Setting the electron mean free path at 300 K of Pt (fcc) through the pressure

This section determines, by calculation with PBEsol in the unnamed code, the pressure that gives Pt (fcc) an electron mean free path at 300 K of 6.3 nm to within 0.1 nm. At settings other than 0, 5, 10 and 20 GPa, no runs could be done.

A first run is made at 0 GPa. It gives 5.8 nm.

The value from the first run is too low, and that run used the extreme setting. Accordingly, the search continues on the one remaining side with 5 GPa, which gives 6.3 nm. The deviation from the target is now within the tolerance, and the search is concluded.